To find which of 10 crystals that contain strontium comes within 0.90 ×10⁻¹⁶ Ω m² of a product of resistivity and mean free path of 10.62 ×10⁻¹⁶ Ω m², I ran PBEsol in the unnamed plane-wave code for one candidate at a time. Below is the volume per atom of each candidate, taken from earlier calculations.

| candidate | structure | volume per atom (Å³) |
|---|---|---|
| SrPd2Ge2 | I4/mmm | 19.4 |
| SrMgSi | P-6m2 | 26.9 |
| SrGeSn | P-6m2 | 28.5 |
| SrZn5 | P6/mmm | 17.7 |
| SrAlGe | P-6m2 | 24.7 |
| SrCuP | P6_3/mmc | 20.1 |
| SrNi2Ge2 | I4/mmm | 17.3 |
| SrAl2Ga2 | P-3m1 | 23.5 |
| NaSr | CsCl type | 44.2 |
| SrPdAs | P6_3/mmc | 23.1 |

In earlier results for crystals that contain strontium, the product of resistivity and mean free path was mostly larger where the volume per atom was larger. I took this as the guide for the search.

The search begins with SrMgSi, whose product of resistivity and mean free path is 32.98 ×10⁻¹⁶ Ω m². That is too high, so the next candidate has a smaller volume per atom: SrPd2Ge2, at 19.4 Å³. It gives 10.79 ×10⁻¹⁶ Ω m². That meets the target of 10.62 ×10⁻¹⁶ Ω m², and the search stops after two runs.